**Targeting a given minimum direct gap within crystals of three elements**

Calculations with PBE in VASP were performed for one candidate at a time, to identify which of 9 crystals of three elements has a minimum direct gap of 3.8 eV within 0.1 eV. All crystal structures were relaxed beforehand with r2SCAN. For all candidates, the mean atomic mass is already known and is given in the following table.

| candidate | mean atomic mass (u) |
|---|---|
| Hf2Pb3O7 (I4/mmm) | 90.88 |
| NaBiO2 (R-3m) | 65.99 |
| Rb2TiF6 (P-3m1) | 36.98 |
| GaAl3N4 (Pm) | 25.84 |
| CaZn2O3 (I4/mmm) | 36.47 |
| KBiO2 (R-3m) | 70.02 |
| TaAlO4 (Cmc2_1) | 45.32 |
| Si3GeO8 (C2) | 23.74 |
| Si3Ge2Sn (P3m1) | 58.04 |

Earlier results for crystals of three elements show that those with a higher mean atomic mass mostly have a smaller minimum direct gap. This trend guided the choice of candidates. Starting with CaZn2O3, the minimum direct gap comes out as 1.8 eV. The value lies below the target. Si3GeO8, whose mean atomic mass is lower at 23.74 u, was calculated next and gives 4.9 eV. Linear estimate: a mean atomic mass of about 28.26 u. Nearest remaining candidate: GaAl3N4, with 25.84 u. Result: 3.6 eV. The search ended without a match. From the results obtained and the selection rule, the target crystal is expected to have a mean atomic mass between 23.74 u and 25.84 u, but none of the untried candidates falls in this interval. The closest value was obtained for GaAl3N4, at 3.6 eV.